On the pressure required for a chosen change in volume per atom in KF (rock salt)

This study identifies, by calculation, the pressure required for the change in volume per atom of KF (rock salt) to equal −6.0 % within 0.5 %. All runs use r2SCAN as implemented in VASP. The search is restricted to the discrete settings 2.5, 5, 7.5 and 10 GPa.

An initial run at 7.5 GPa yields −13.5 %. This falls short of the target, and a single run does not indicate the direction of change, so a second run is performed at 10 GPa, giving −16.3 %. A straight line through the last two runs reaches the target at approximately 0.8 GPa. The nearest available setting, 2.5 GPa, gives −5.8 %. The target is reproduced within the tolerance, and the search terminates at this point.